### Finding the strain along [001] under uniaxial stress at which LuScTa2O8 (P2) reached a chosen mean nearest-neighbour distance

For LuScTa2O8 (P2), we looked for the strain along [001] under uniaxial stress at which the mean nearest-neighbour distance was 1.9591 Å, give or take 0.0004 Å. We ran PBEsol in VASP at one setting after another. We could only run calculations at -3, -2, -1 and 0 %, so we limited the search to these settings.

At 0 %, the first calculation gave 1.9620 Å. At this point the value was too high. We knew that stretching a crystal usually moves its atoms apart, so we chose -2 % as the next setting, on the side that this pointed to. It gave 1.9563 Å. A straight line through the last two runs reached the target at about -1.0 %. The nearest setting available was -1 %, which gave 1.9591 Å. That result fell within the tolerance of the target, and we ended the search after three runs.